Out of 12 crystals that contain tantalum, we want one whose formation energy comes to −0.5056 eV/atom, with a tolerance of 0.0500 eV/atom. The formation energy is computed with AM05 in SIESTA 5.4.2, one candidate after another.

For each candidate, the mean nearest-neighbour distance is known from previous calculations:

```
candidate    structure  mean nearest-neighbour distance (Å)
TaNb2CO2            Cm                                2.214
TaAl2         fluorite                                2.679
HfTaSi            Pnma                                2.625
TaNbC2          P4/mmm                                2.219
Ti3TaZn2Si2       Fmm2                                2.709
LiTaO3          P4/mbm                                2.052
TaAlNiRu          P4mm                                2.576
Zr2TaNbN4       P2_1/m                                2.207
ZrTaSi            Pnma                                2.641
Ta5As4            I4/m                                2.645
Ta2V2Si7Ge        Imm2                                2.610
Ta2W3C2N3           Pm                                2.189
```

We can use a trend from earlier results here. For crystals that contain tantalum, those with a larger mean nearest-neighbour distance mostly also have a higher formation energy.

The first candidate is LiTaO3, and its formation energy comes out as −2.6699 eV/atom.

We are below the target. The next crystal, Ti3TaZn2Si2, has a larger mean nearest-neighbour distance (2.709 Å) and gives −0.4216 eV/atom.

Drawing a straight line through the last two points, we expect the target near a mean nearest-neighbour distance of 2.684 Å. We pick TaAl2 (2.679 Å), the nearest remaining, and get 0.6810 eV/atom.

The result for TaAl2 breaks the rule of thumb, a reminder that the mean nearest-neighbour distance is not the only factor. The search continues. We are above the target. The next crystal, TaNb2CO2, has a smaller mean nearest-neighbour distance (2.214 Å) and gives −1.2902 eV/atom.

Since the result is too low, the next candidate should have a larger mean nearest-neighbour distance. We take Ta2V2Si7Ge (2.610 Å) and get −0.4948 eV/atom.

This is the one we were looking for, found after five runs.